Selecting one of the films that contain lithium by its ionisation energy

Which of 10 films that contain lithium has an ionisation energy of 6.99 eV, within 0.10 eV? The ionisation energy is calculated for one candidate at a time with PBE in Quantum ESPRESSO. Before these calculations, the crystal structures had been relaxed with PBEsol.

The table below summarises the band gap for each candidate, taken from earlier calculations.

| candidate | crystal structure | film | band gap (eV) |
|---|---|---|---|
| LiYS2(11-20) | R-3m | 7.7 Å | 2.22 |
| LiCl(001) | rock salt | 12.8 Å | 5.93 |
| RbLiS(100) | P4/nmm | 13.1 Å | 2.29 |
| LiTaO3(11-20) | R3c | 10.3 Å | 3.57 |
| Li3P(10-10) | P6_3/mmc | 14.6 Å | 0.35 |
| LiMgN(001) | Pnma | 12.5 Å | 0.46 |
| LiC(010) | Immm | 12.0 Å | 2.71 |
| LiSbTe2(11-20) | R-3m | 8.5 Å | 0.61 |
| LiAgCl2(10-10) | R-3m | 6.5 Å | 1.36 |
| NaLiAsPN4(100) | I-4 | 12.4 Å | 1.19 |

Among films that contain lithium, a larger band gap has mostly gone together with a higher ionisation energy in earlier results. The search uses this as a guide.

Starting with LiSbTe2(11-20), the calculated ionisation energy is 4.60 eV. Since the value is too low, the next crystal should have a larger band gap. The choice is LiTaO3(11-20), at 3.57 eV, and it yields 6.79 eV. The result lies below the target, which points to a larger band gap. The next candidate is LiCl(001), with 5.93 eV, and it gives 7.05 eV. This crystal is the one that was looked for, so the search ends here.